## Selection by band gap among crystals that contain chlorine

Among 13 crystals that contain chlorine, one with a band gap of 2.7 eV, within 0.3 eV, is sought. Candidates are calculated one at a time with HSE06 in VASP 6.6.1. Geometries come from a prior relaxation with r2SCAN+D3(BJ).

Already known for all candidates is the mean atomic mass:

```
candidate            mean atomic mass (u)
Cs2CaH2Cl2 (P4/mmm)                  54.1
MgCl2 (R-3m)                         31.7
YCl (CsCl type)                      62.2
CuBiTeCl2 (Cmcm)                     94.2
Na2CaH2Cl2 (P4/mmm)                  22.7
ZrNCl (R-3m)                         46.9
MgCl2 (Pmma)                         31.7
TiBr3Cl (C2)                         64.6
YCl (R-3m)                           62.2
HgCl (I4/mmm)                       118.0
TiCl4 (C2/c)                         37.9
Rb2CaH2Cl2 (P4/mmm)                  40.6
BeCl2 (Ibam)                         26.6
```

Earlier results for crystals that contain chlorine show that a higher mean atomic mass mostly goes with a smaller band gap. This guides the choice among the candidates.

1. The first candidate is YCl (CsCl type), with a band gap of 0.0 eV.
2. This is too low, so a crystal with a lower mean atomic mass comes next: MgCl2 (R-3m), with 31.7 u. It gives 7.0 eV.
3. By a straight line through the last two results, the target lies at a mean atomic mass of about 50.4 u. ZrNCl (46.9 u) is nearest and yields 2.8 eV.

With the result inside the tolerance of the target, this crystal is the one sought. The search took three runs.